For InAs (zinc blende), we vary the thickness of a film with (110) faces until the ionisation energy matches 5.482 eV within 0.010 eV. All runs use HSE06 in VASP 6.6.1. The geometries stem from an earlier relaxation at the r2SCAN level. The available settings are limited to 4.3, 6.5, 8.6 and 10.8 Å.

The search begins at 10.8 Å, which gives 5.231 eV.

Since the first run starts from the edge of the range and gives too low a value, the search can only move one way. The run with 8.6 Å follows and gives 5.288 eV.

The last step went the right way but not far enough, so we continue to 6.5 Å. This gives 5.297 eV.

The value moves toward the target but does not reach it. We go further, to 4.3 Å, and obtain 5.489 eV.

The result meets the target of 5.482 eV within the tolerance, so the search stops after four runs.